Which of 9 films with (010) faces has a maximum atomic spin moment of 2.617 μB, within 0.200 μB? The maximum atomic spin moment is calculated with PBE in the unnamed code, one candidate at a time.

Earlier calculations already give the mean nearest-neighbour distance of each candidate. The table below lists them.

<table>
<tr><th>candidate</th><th>crystal structure</th><th>film</th><th>mean nearest-neighbour distance (Å)</th></tr>
<tr><td>Fe2CoPt(010)</td><td>Immm</td><td>8.5 Å</td><td>2.4765</td></tr>
<tr><td>CrAs(010)</td><td>Pnma</td><td>3.6 Å</td><td>2.4437</td></tr>
<tr><td>KEuAl2Au2(010)</td><td>Cm</td><td>4.9 Å</td><td>2.7949</td></tr>
<tr><td>Fe2NiPt(010)</td><td>C2/m</td><td>4.0 Å</td><td>2.4462</td></tr>
<tr><td>GdScSi2(010)</td><td>Amm2</td><td>12.5 Å</td><td>2.6505</td></tr>
<tr><td>Fe3Co(010)</td><td>Cmmm</td><td>6.0 Å</td><td>2.4331</td></tr>
<tr><td>VFeB2(010)</td><td>Amm2</td><td>6.0 Å</td><td>1.9323</td></tr>
<tr><td>MnCuAs(010)</td><td>Pnma</td><td>3.7 Å</td><td>2.4720</td></tr>
<tr><td>Fe3CoNiPd(010)</td><td>Amm2</td><td>7.4 Å</td><td>2.4819</td></tr>
</table>

Past calculations on films with (010) faces point to a trend. A larger mean nearest-neighbour distance mostly comes with a larger maximum atomic spin moment. This guides the choice of candidates.

1. Starting with Fe3CoNiPd(010), we get 2.987 μB.
2. This is above the target. A candidate with a smaller mean nearest-neighbour distance should help, and CrAs(010) has one, at 2.4437 Å. Its result is 2.567 μB.

That result is close enough to the target of 2.617 μB. The search ends with this crystal.